Searching among crystals of space group Fmmm for a target formation energy

The task is to find which of 10 crystals of space group Fmmm has a formation energy of −0.706 eV/atom, within 0.040 eV/atom. The formation energy is calculated one candidate at a time with PBE+U in VASP.

What we did know from the start is the mean atomic mass of each crystal:

| candidate | mean atomic mass (u) |
|---|---|
| Ca2CdCo3O6 | 39 |
| KBa2Ni3O6 | 49 |
| CsK2Co2F7 | 38 |
| Ba2VRuO6 | 52 |
| Na3Co2F7 | 27 |
| CsNa2Co2F7 | 36 |
| Gd2Rh5B4 | 79 |
| Ba2InNiO5 | 59 |
| CsRb2Co2F7 | 46 |
| Ba2CrRhO5 | 57 |

A helpful pattern from earlier work on crystals of space group Fmmm is that those with a higher mean atomic mass mostly have a higher formation energy. We can use that to decide which candidate to try.

I started with Ba2InNiO5, which gives −2.135 eV/atom. The result is below the target. I therefore moved to a crystal with a higher mean atomic mass, namely Gd2Rh5B4 (79 u), which gives −0.696 eV/atom. Gd2Rh5B4 meets the target with −0.696 eV/atom, after two runs.